**Searching among crystals that contain boron for a given effective electron mass**

We search 12 crystals that contain boron for an effective electron mass of 0.59 mₑ, allowing a deviation of 0.02 mₑ. The calculations, one candidate at a time, use WC in GPAW.

The following table shows the band gap for each candidate, as obtained in earlier calculations.

\begin{tabular}{lrr}
\hline
candidate & structure & band gap (eV) \\
\hline
BP & zinc blende & 1.148 \\
InCu2BSe4 & I-4 & 0.553 \\
AlB2N3 & Imm2 & 2.909 \\
AlBN2 & P3m1 & 4.049 \\
InBN2 & P3m1 & 0.811 \\
BSbO4 & I-4 & 2.859 \\
BN & zinc blende & 4.355 \\
BPO4 & I-4 & 7.340 \\
AlCu2BSe4 & I-4 & 1.345 \\
BP & wurtzite & 0.867 \\
GaBN2 & R3m & 2.655 \\
GaBN2 & P3m1 & 2.986 \\
\hline
\end{tabular}

Among crystals that contain boron, earlier results show that the effective electron mass is mostly larger when the band gap is larger, which gives us a sensible order in which to test the candidates.

1. We start with GaBN2 (P3m1), whose effective electron mass comes out as 0.36 mₑ.
2. The result lies below the target. Following the rule of thumb, we pick a crystal whose band gap is larger, namely BN (4.355 eV), and obtain 0.38 mₑ.
3. Too low. A crystal with a larger band gap should bring us closer, so we try BPO4 with 7.340 eV, which gives 0.58 mₑ.

The search among the crystals is complete, since this one meets the target of 0.59 mₑ.